### Choosing among crystals with the Heusler structure by their maximum zone-centre phonon frequencies without LO shift

We search 14 crystals with the Heusler structure for a maximum zone-centre phonon frequency without LO shift of 292.57 cm⁻¹, allowing 10.00 cm⁻¹. The candidates are calculated one after another with LDA, using SIESTA 5.4.2.

The volume per atom of the candidates, from earlier calculations, is as follows.

| candidate | volume per atom (Å³) |
|---|---|
| TiAlRu2 | 13.4 |
| LiAl2Cu | 13.0 |
| Li2InPb | 19.4 |
| AlGaRu2 | 13.1 |
| TiFe2Sn | 13.0 |
| AlRu2Mo | 13.7 |
| NaLi2Pb | 19.9 |
| YInAg2 | 19.7 |
| LiAl2Pd | 13.5 |
| LiAl2Ni | 12.1 |
| CsNa2P | 25.3 |
| LiSc2Ir | 16.2 |
| NbAlRu2 | 14.2 |
| LiAl2Pt | 13.5 |

In crystals with the Heusler structure, as earlier results show, the maximum zone-centre phonon frequency without LO shift is mostly lower where the volume per atom is larger. This points to which candidate to take.

The first candidate is YInAg2, with a maximum zone-centre phonon frequency without LO shift of 174.44 cm⁻¹. Too low. A smaller volume per atom should help, so the next candidate is LiSc2Ir, with a volume per atom of 16.2 Å³. It gives 417.95 cm⁻¹. A linear estimate based on the last two results points to a volume per atom of about 18.0 Å³. We take Li2InPb, whose volume per atom of 19.4 Å³ is closest among those left, and get 296.63 cm⁻¹. Its value matches the target of 292.57 cm⁻¹ within the tolerance, and the search stops after three runs.